Finding the pressure that gives FeCoPt (Imm2) a set density

Target: a density of 14.61 g/cm³ for FeCoPt (Imm2), within 0.02 g/cm³. Calculations with PET-OMat-S in UPET 0.3.1 search over pressure. Available settings for runs: 0, 2, 4 and 6 GPa, and none in between.

Starting at 0 GPa gives 14.25 g/cm³. The current value is too low. As pressure raises the density, the search steps to 4 GPa and obtains 14.54 g/cm³.

The step helped but fell short. A run further on, at 6 GPa, yields 14.61 g/cm³. This is within tolerance of the target, 14.61 g/cm³, and the search ends after three runs.

Run log, in the order the calculations were made:

| pressure (GPa) | density (g/cm³) |
|---|---|
| 0 | 14.25 |
| 4 | 14.54 |
| 6 | 14.61 |